**Crystals that contain tantalum: matching a target phonon-limited resistivity at 300 K**

The task is to find which of 12 crystals that contain tantalum has a phonon-limited resistivity at 300 K of 65.0 μΩ cm, within 2.0 μΩ cm. The phonon-limited resistivity at 300 K is calculated for one candidate at a time, with PBEsol in the unnamed plane-wave code.

The table below shows the Fermi velocity for each candidate. These values come from earlier calculations.

```json
[
  {"candidate": "TaNb2W (F-43m)", "mean Fermi velocity (×10⁵ m/s)": 6.15},
  {"candidate": "TaMoCS (P3m1)", "mean Fermi velocity (×10⁵ m/s)": 5.20},
  {"candidate": "TaNbC2 (P-4m2)", "mean Fermi velocity (×10⁵ m/s)": 6.05},
  {"candidate": "TaMoN2 (Imm2)", "mean Fermi velocity (×10⁵ m/s)": 5.09},
  {"candidate": "TaW2Mo (Heusler)", "mean Fermi velocity (×10⁵ m/s)": 7.88},
  {"candidate": "TaCu2 (P6/mmm)", "mean Fermi velocity (×10⁵ m/s)": 5.27},
  {"candidate": "TaMo3 (Cmmm)", "mean Fermi velocity (×10⁵ m/s)": 7.16},
  {"candidate": "ZrTaC2 (P-4m2)", "mean Fermi velocity (×10⁵ m/s)": 5.67},
  {"candidate": "TaNbMo2 (Cmm2)", "mean Fermi velocity (×10⁵ m/s)": 6.15},
  {"candidate": "TaMoCO (P3m1)", "mean Fermi velocity (×10⁵ m/s)": 3.82},
  {"candidate": "TiTaSi2 (P4/mmm)", "mean Fermi velocity (×10⁵ m/s)": 4.16},
  {"candidate": "Ta2CoNi (Pmmm)", "mean Fermi velocity (×10⁵ m/s)": 3.99}
]
```

The candidates are crystals that contain tantalum. For such crystals that contain tantalum, earlier results link a higher Fermi velocity with a lower phonon-limited resistivity at 300 K in most cases. The choice relies on this link. The search starts with TaW2Mo. The result is 5.0 μΩ cm. This lies below the target. The search moves to a lower Fermi velocity. The candidate is TaMoCO (3.82 ×10⁵ m/s), and it gives 65.3 μΩ cm. It matches the target of 65.0 μΩ cm. The search stops after two runs.